I look for the biaxial strain in the (001) plane that gives Ta (P4_2/mnm) a density of 16.108 g/cm³, within 0.010 g/cm³. Method: SevenNet-0, run in SevenNet 0.13.0. Only -1, -0.5, 0, +0.5 and +1 % can be computed, so I stay with those.

The first run, at 0 %, gives 16.054 g/cm³.
So far the result is too low. I know that stretching a crystal usually lowers its density. That points to -1 %, and there I got 16.156 g/cm³.
Drawing a straight line through the last two results, I expect the target at about -0.53 %. At -0.5 %, the nearest setting, the result is 16.103 g/cm³.
This is close enough to 16.108 g/cm³. The search ends after three runs.

The runs described above, in the order they were made:

```
strain (%)  density (g/cm³)
0                    16.054
-1                   16.156
-0.5                 16.103
```